### Finding the biaxial strain in the (10-10) plane that sets the minimum direct gap of ZnTe (P6_422)

For ZnTe (P6_422), we search for the biaxial strain in the (10-10) plane that gives a minimum direct gap of 1.49 eV within 0.01 eV. The runs use TASK in GPAW 26.7.0. Before these calculations, all structures had been relaxed with HSE06. Calculations are available only at -3, -2, -1 and 0 %.

A first run at 0 % yields 1.55 eV.

The search began at an end of the available settings. That result exceeds the target. The next candidate is -2 %, on the only side left. It yields 1.50 eV. The result lies within the tolerance. The search ends after two runs.